### Tuning the mean nearest-neighbour distance of Zr3Ru2WSi3 (Amm2) through the biaxial strain in the (100) plane

The mean nearest-neighbour distance of Zr3Ru2WSi3 (Amm2) should come to 2.590 Å, within 0.001 Å. I searched for the biaxial strain in the (100) plane that does this, using MACE-MPA-0 in MACE. The calculations can only be done at 0, +0.5, +1 and +1.5 %, so those are the values to pick from.

First I tried +0.5 %. The result was 2.586 Å. So far the value is too low. Since stretching a crystal usually moves its atoms apart, the next setting should be +1.5 %. It gives 2.593 Å.

A straight line through the last two runs reaches the target at about +1.07 %. The nearest available setting is +1 %. It gave 2.589 Å. This lies within the tolerance of the target. The search took three runs.